Search among crystals of space group P3m1 that contain sulfur for a target band gap

Which of 14 crystals of space group P3m1 that contain sulfur has a band gap of 0.64 eV, within 0.05 eV? The band gap is calculated with LDA in SIESTA 5.4.2, one candidate at a time. Structures were relaxed beforehand with PBE.

The candidates and their known mean atomic mass are as follows.

| candidate | mean atomic mass (u) |
|---|---|
| CsLiS2 | 50.99 |
| CdHgS2 | 94.28 |
| CdHgTeS | 118.16 |
| Cd8Te3Se4S | 101.88 |
| MgCd2SeS2 | 65.37 |
| Hg2SeS | 128.05 |
| ZnCd2SeS2 | 72.22 |
| Zn2CdS3 | 56.56 |
| Mg8Te3Se4S | 57.82 |
| Ge2SnTeS2 | 75.95 |
| MnZn4S5 | 47.68 |
| NaLiS2 | 23.51 |
| ZnCdSeS | 72.21 |
| Hg8Te3Se4S | 145.97 |

For crystals of space group P3m1 that contain sulfur, earlier results link a higher mean atomic mass to a smaller band gap in most cases. The choice follows this rule.

First candidate: CsLiS2. Its band gap comes out as 0.79 eV. This is too high, so the next candidate has a higher mean atomic mass: MgCd2SeS2, with 65.37 u. It gives 0.95 eV. The rule of thumb fails for MgCd2SeS2, whose result lies further from the target. The mean atomic mass is not the only factor. With the value above the target, a candidate with a higher mean atomic mass is needed, and CdHgS2 (94.28 u) gives 0.19 eV. Following a linear estimate, the target should lie at a mean atomic mass of about 77.16 u. No remaining crystal is closer to this than Ge2SnTeS2, at 75.95 u. Its result is 0.44 eV. The value lies below the target, so ZnCdSeS is chosen for its lower mean atomic mass, 72.21 u. It yields 0.61 eV. The result is within the tolerance. This crystal is the one sought, found after five runs.